At what biaxial strain in the (010) plane does Au4Pd (C2/m) have a strain normal to the plane of 3.798 %, within 0.600 %? Calculations with PBEsol in Quantum ESPRESSO answer this. Runs exist for -3, -1.5, +1.5 and +3 % only.

Starting at +1.5 % yields −2.336 %.

Given that a crystal that is stretched in a plane usually gets thinner across it, and that the present result is too low, the search continues with −3 %. The value there is 5.495 %.

A straight line through the last two runs reaches the target at about −2.0 %. The nearest available setting is −1.5 %, which gives 2.347 %.

The target of 3.798 % lies between the results for the neighbouring settings −3 % and −1.5 %, but neither result is within the tolerance. The closest is −1.5 %, with 2.347 %. A straight line between the two results reaches the target at about −2.2 %.